In this example we want to find the share of Sb replaced by Bi at which the Debye temperature of Mg3Sb2 (P-3m1) comes to 244.4 K, within 3.0 K. We answer this with calculations using PBEsol in VASP. Only 0, 25, 50 and 100 % are available as settings for the runs, and any answer must be chosen from among them.

At 100 %, the starting point of the search, the result is 179.4 K. Since the first run sat at the edge of the available settings and its value was too low, all remaining candidates lie on one side. Of these, 50 % comes next, and it gives 208.7 K. The last step went in the right direction but not far enough, so we continue further to 0 %. This gives 245.7 K. That result is close enough to the target, 244.4 K, and the search ends after three runs.

The table below lists every run described above, in the order in which we carried them out.

| share replaced (%) | elastic Debye temperature (K) |
|---|---|
| 100 | 179.4 |
| 50 | 208.7 |
| 0 | 245.7 |